We look for the pressure that brings the mean nearest-neighbour distance of WSeS (P-6m2) to 2.447 Å, to within 0.001 Å, calculating with PBE+D3(BJ) in the unnamed code. Only the settings 0, 1.5, 3 and 4.5 GPa were available for the calculations.

The search begins at 1.5 GPa, with a result of 2.456 Å.

The value so far is too high. Since pressure usually brings the atoms closer together, the next setting should lie on the side that corrects this, so we try 3 GPa, which gives 2.452 Å.

Drawing a straight line through the last two results, we expect the target at about 4.9 GPa. The nearest setting we can use is 4.5 GPa. It gives 2.447 Å.

The result is within the tolerance, so the search is complete after three runs in total.